# Selection of crystals that contain manganese by volume per atom

The search seeks, among 12 crystals that contain manganese, one with a volume per atom of 12.1 Å³ to within 0.3 Å³, calculating each candidate in turn with PBEsol in the unnamed code. The candidates, with their known mean atomic mass:

```
candidate,structure,mean atomic mass (u)
MnS,rock salt,43.50
Mn3N2,I4/mmm,38.57
Mn3GaC,Pm-3m,49.31
Mn5Ge3,P6_3/mcm,61.57
MnPt3,Cu3Au type,160.04
MnO2,P-3m1,28.98
MnAlGe,P4/nmm,51.52
EuMnSbF,P4/nmm,86.91
MnNiGe,P6_3/mmc,62.09
Mn2B,I4/mcm,40.23
MnB,Pnma,32.87
RbMnF3,cubic perovskite,39.48
```

Earlier results for crystals that contain manganese show that those with a higher mean atomic mass mostly have a larger volume per atom, which guides the choice of candidates.

1. Calculation begins with Mn3GaC, whose volume per atom is 10.6 Å³.
2. Since the value is too low, MnNiGe follows, with its higher mean atomic mass of 62.09 u. The result is 12.0 Å³.

This crystal is therefore the one sought, and the search ends.